At which biaxial strain in its plane does the film height of BiSbSe3 (single layer) reach 6.84 Å, within 0.01 Å? We answer this with PBEsol calculations in VASP. You can only run the calculation at the following settings: 0, +1, +2 and +4 %.

The first run, at 0 %, gives 6.92 Å. With +1 %, the next run gives 6.84 Å. This is the only direction left, because the first run used the last setting at one end of the range and its value was too high. This lies within the tolerance of the target, so no further runs are needed.